The task: find the shear strain ε_yz at which ZnS (wurtzite) has a band gap of 2.07 eV, give or take 0.01 eV. Calculations with PBE, run in the unnamed code, will answer it. Keep in mind that runs can only be done at the following settings: 0, +1.84, +3.5 and +3.54 %.

As a first run, we take +1.84 %. This gives 2.02 eV.

Since the result is too low and a single run cannot show the direction, we try 0 % next, which gives 2.07 eV. This result is close enough to the target of 2.07 eV, and the search stops here after two runs.